The target is a mean nearest-neighbour distance of 3.026 Å ± 0.001 Å for Sb2Te3 (R-3m). The required shear strain between [11-20] and [1-100] is found from r2SCAN+D3(BJ) runs in VASP 6.6.1. The accessible settings are restricted to 0, +1.2, +2.4 and +3.6 %.

We begin at 0 % and obtain 3.032 Å.

The opening run at an extreme setting came out too high, which leaves settings on one side only. At +1.2 %, the value is 3.026 Å.

This is within tolerance, and the search ends.